At which thickness of a hydrogen-capped film with (100) faces does the ionisation energy of Si3Sn (P2/m) come to 4.407 eV, within 0.020 eV? Calculations with r2SCAN, carried out in GPAW 26.7.0, are used to answer this. Runs are possible at 5.7, 11.4, 17.1 and 22.8 Å, and at no intermediate or other setting.

Starting at 11.4 Å, the calculation gives 4.569 eV.
The value is too high, and with only one run the direction is undetermined. The second run, at 5.7 Å, gives 4.976 eV.
The change was in the wrong direction. A run on the other side, at 17.1 Å, yields 4.453 eV.
The change was in the right direction but too small. Moving further, to 22.8 Å, gives 4.404 eV.
This lies within the tolerance of the target value, and no further runs are needed.